Finding the biaxial strain in the (0001) plane at which ZrTe2 (CdI2 type) reaches a target volume per atom

The aim is to find the biaxial strain in the (0001) plane at which the volume per atom of ZrTe2 (CdI2 type) equals 28.0 Å³ to within 0.1 Å³. I use LDA calculations carried out with Quantum ESPRESSO 7.5. The settings available to me were -0.75, 0, +0.75 and +1.5 %, and I have no results in between.

The initial run at 0 % gives a value of 27.7 Å³. At this point my result was too low. It is known that stretching a crystal usually gives it more volume, so the next setting I chose was +1.5 %, and it yielded 28.3 Å³. Following a straight line through the last two runs, the target should lie near +0.75 %. The nearest available setting, +0.75 %, gives 28.0 Å³. This is close enough to 28.0 Å³ to meet the tolerance, and I stopped there.